Which pressure gives ZrSiS4 (I4_1/amd) a lattice parameter c of 7.314 Å, allowing 0.002 Å? The answer comes from calculations with HSE06, run in VASP. Runs can only be done at 0, 1, 2 and 4 GPa. Nothing in between is available.

Starting at 0 GPa, the calculation returns 7.325 Å. So far the result is too high. It is known that pressure usually shortens the lattice parameters. This points to 2 GPa as the next setting, and it gives 7.304 Å. Joining the last two results by a straight line gives about 1.0 GPa for the target. At 1 GPa, the nearest setting, the result is 7.315 Å. This lies within the tolerance, and the search ends.